Which of 8 crystals that contain tin has a minimum direct gap of 0.59 eV, within 0.10 eV, was determined by calculating the minimum direct gap of the candidates one by one with PBEsol in FLEUR MaX-R8.1. The structures used here were obtained from a preceding relaxation with HSE06. The following table gives the known mean atomic mass for each candidate.

| candidate | structure | mean atomic mass (u) |
|---|---|---|
| Sr2SnO4 | I4/mmm | 51.1 |
| Be2GeSnAs4 | I-4 | 63.6 |
| SiGe2SnO8 | Immm | 35.0 |
| SiSn | P6_3mc | 73.4 |
| CdSnO3 | R-3 | 55.8 |
| BaSnO3 | R-3 | 60.8 |
| SrSnO3 | I4/mcm | 50.9 |
| ScTaSn2O6 | Fm-3m | 55.9 |

Candidates were selected with the help of earlier results for crystals that contain tin, which show that a higher mean atomic mass mostly coincides with a smaller minimum direct gap.

The search was started with SrSnO3, giving 1.86 eV. Since the value exceeded the target, Be2GeSnAs4, with a higher mean atomic mass of 63.6 u, was calculated next, yielding 0.91 eV. Fitting a straight line to the last two results pointed to a mean atomic mass of about 67.9 u. Next was SiSn, with 73.4 u, the nearest available. Result: 0.31 eV. The search did not yield the wanted crystal. According to the rule followed and the results collected, its mean atomic mass should lie between 63.6 u and 73.4 u. No candidate that remains untried has a mean atomic mass in this interval. The closest result was obtained for SiSn, for which 0.31 eV was computed.